### Selection from crystals that contain germanium by band gap

One candidate at a time, the band gap of 9 crystals that contain germanium is calculated with GLLB-SC in GPAW 26.7.0 until one comes to 3.6 eV, within 0.1 eV. All calculations start from structures previously relaxed with PBE. The following table gives the known mean atomic mass of every candidate.

```
candidate         mean atomic mass (u)
SiGeSn2N4 (Pma2)                    49
Si2Ge3Sn (I-4m2)                    65
Si9Ge (I-4)                         33
TiGeO4 (P-42_1m)                    31
Si3Ge (Pm)                          39
Ge2Sn2Te3Se (Cm)                   106
Ge5Te3SeS (Cm)                      86
Ge2SiN4 (I-42d)                     33
YInSiGeO7 (P1)                      38
```

For crystals that contain germanium, previous results link a higher mean atomic mass to a smaller band gap in most cases, which informs the next choice.

Starting with Si3Ge gives a band gap of 0.9 eV. Too low. The next choice is TiGeO4, whose mean atomic mass is lower at 31 u. It yields 3.5 eV. It matches the target of 3.6 eV. Search complete after two runs.